Using PBEsol in GPAW 26.7.0, we calculate the density of 12 crystals of two elements one by one until we find a density of 9.70 g/cm³ within 0.30 g/cm³.

The mean atomic mass is already known for every candidate and is listed below.

```json
[
  {"candidate": "PtAs2", "structure": "Pa-3", "mean atomic mass (u)": 114.97},
  {"candidate": "Ru3Ge", "structure": "Cu3Au type", "mean atomic mass (u)": 93.96},
  {"candidate": "Li3Sb", "structure": "P6_3/mmc", "mean atomic mass (u)": 35.65},
  {"candidate": "Ni7Ru", "structure": "Im-3m", "mean atomic mass (u)": 63.99},
  {"candidate": "ScB12", "structure": "Fm-3m", "mean atomic mass (u)": 13.44},
  {"candidate": "MgNb3", "structure": "Pm-3n", "mean atomic mass (u)": 75.76},
  {"candidate": "OsS2", "structure": "Pa-3", "mean atomic mass (u)": 84.78},
  {"candidate": "CuO", "structure": "P6_3/mmc", "mean atomic mass (u)": 39.77},
  {"candidate": "ZrS", "structure": "NiAs type", "mean atomic mass (u)": 61.64},
  {"candidate": "Ga2Cu", "structure": "antifluorite", "mean atomic mass (u)": 67.66},
  {"candidate": "AgPt", "structure": "WC type", "mean atomic mass (u)": 151.48},
  {"candidate": "Ni3Pd2", "structure": "Immm", "mean atomic mass (u)": 77.78}
]
```

Previous results for crystals of two elements indicate that the density is mostly higher when the mean atomic mass is higher. That helps us choose among the candidates. For Ru3Ge, the first crystal we calculate, the density is 11.46 g/cm³. The value exceeds the target, so Ni3Pd2, with a lower mean atomic mass of 77.78 u, comes next and gives 10.54 g/cm³. From the last two results, a linear estimate gives a mean atomic mass of about 63.01 u. Among the crystals not yet calculated, Ni7Ru is closest with 63.99 u. Its result is 9.70 g/cm³. So this is the crystal we were looking for.